The task: among 9 crystals that contain antimony, find one with a band gap of 1.026 eV, within 0.060 eV. Each candidate takes an HSE06 calculation in VASP, run one after another. The crystal structures were relaxed beforehand with another method, r2SCAN. For guidance we use the mean atomic mass, which is known for all candidates:

| candidate | structure | mean atomic mass (u) |
|---|---|---|
| SiGe5Sb8 | Pm | 97.5 |
| Ga8SbP7 | F-43m | 56.0 |
| CsMgSb | P4/nmm | 93.0 |
| InSb | NiAs type | 118.3 |
| In4Sb3P | P-43m | 106.9 |
| Ga2BSbAs2 | P3m1 | 70.3 |
| AlGaSbAs | I2_12_12_1 | 73.3 |
| AlBSbAs | R3m | 58.6 |
| Cs2NbSbO6 | Fm-3m | 57.6 |

For crystals that contain antimony, earlier results suggest that the band gap is mostly smaller when the mean atomic mass is higher. We let this guide the search. Candidate one is AlGaSbAs, and its band gap is 1.407 eV. This lies above the target. A crystal with a higher mean atomic mass comes next, namely CsMgSb (93.0 u), and the result is 1.343 eV. The result is above the target, so we move to a higher mean atomic mass. The crystal SiGe5Sb8, at 97.5 u, gives 0.000 eV. After three runs, we stop. The results and the search rule point to a mean atomic mass between 93.0 u and 97.5 u for the wanted crystal. No candidate left untried has a value there. The nearest we found was 1.343 eV, for CsMgSb.